At which biaxial strain in the (0001) plane does the volume per atom of GeSn (R-3m) reach 27.606 Å³, within 0.090 Å³? Calculations with LDA in VASP 6.6.1 answer this. The calculations are limited to -1.5, 0, +1.5 and +3 %.

The run at 0 % comes first and gives 28.178 Å³. The current value is too high. Stretching a crystal usually gives it more volume, so -1.5 % is the next choice, and it gives 27.582 Å³. The result is within tolerance, which ends the search after two runs.